# Search among crystals that contain aluminium for a given formation energy

Among 15 crystals that contain aluminium, one with a formation energy of -2.7660 eV/atom (within 0.1000 eV/atom) is sought. Candidates are calculated one after the other with MACE-MPA-0 in MACE.

From earlier calculations, volume per atom is available for every candidate and is given in the table below.

```
candidate	volume per atom (Å³)
Al2Cu (I4/mmm)	14.60
Y2ScAlN4 (R3m)	12.38
Al2Cu (P4/mmm)	16.62
Y2Al3BN6 (P3m1)	12.53
AlIn6BN8 (P-42m)	13.50
Y2AlRuO6 (P4/mmm)	11.33
ScZnAlPd (F-43m)	16.32
AlCuTe2 (R3m)	28.21
AlAuS2 (R-3m)	19.90
Al4Sb2AsP (Pm)	25.51
Al5P3N2 (R3m)	16.43
Al2NiCu (P4mm)	12.97
AlGa5Sb3N3 (Pm)	22.74
Al5Ag (C2/m)	16.60
TaNbAl2O8 (I-4)	10.02
```

For crystals that contain aluminium, earlier results show that a larger volume per atom mostly goes with a higher formation energy. This was used to guide the choice.

Starting with Y2Al3BN6, a value of -0.9831 eV/atom is found. To bring the result down, TaNbAl2O8 was tried, having a smaller volume per atom of 10.02 Å³. It gives -2.9462 eV/atom. The linear estimate based on the last two points gives a volume per atom of about 10.25 Å³. Among the candidates not yet calculated, Y2AlRuO6 is closest at 11.33 Å³. It gives -2.5724 eV/atom. The search is concluded without a match. Based on the results so far and the selection rule used, the sought crystal should have a volume per atom between 10.02 Å³ and 11.33 Å³, but none of the untried candidates falls in that range. The closest result, -2.9462 eV/atom, was obtained for TaNbAl2O8.